# Screening crystals of four elements for a target formation energy

Aim: find among 11 crystals of four elements one whose formation energy is -1.24 eV/atom, within 0.05 eV/atom. Candidates are run one by one with PBE in SIESTA.

Each candidate's mean atomic mass is already on hand and is given in the table below.

```
candidate    structure  mean atomic mass (u)
CsLa2AsC          P4mm                 99.53
MnFeBi2O6       P4/mmm                 62.47
TiNbCN             R3m                 41.70
Na2LiScCl6       Fm-3m                 31.06
NiPdSiGe          P4mm                 66.46
Sr2SnBiP2         P4mm                 94.15
Al2Ga2Sb3N          Pm                 71.59
Na8Al3InPb4      P-6m2                 75.53
AlInBiP           Pmm2                 95.44
NaSbSeS            R3m                 63.95
LiGaTeS           Aem2                 59.08
```

For crystals of four elements, earlier data show a higher formation energy mostly accompanying a higher mean atomic mass. That trend informs which candidate comes next. We begin with Sr2SnBiP2. Its formation energy is calculated as -0.76 eV/atom. Above target, hence a candidate with a lower mean atomic mass: Na8Al3InPb4, with 75.53 u, giving -0.01 eV/atom. The result for Na8Al3InPb4 moved away from the target, against the rule of thumb, so mean atomic mass is not all that counts. The search goes on. Since that is too high, Na2LiScCl6 is run next for its lower mean atomic mass (31.06 u). It gives -2.01 eV/atom. Linear estimate from the last two results: a mean atomic mass of about 48.18 u. The closest remaining candidate is TiNbCN, at 41.70 u, which gives -1.24 eV/atom. That matches the target of -1.24 eV/atom. Search closed after four runs.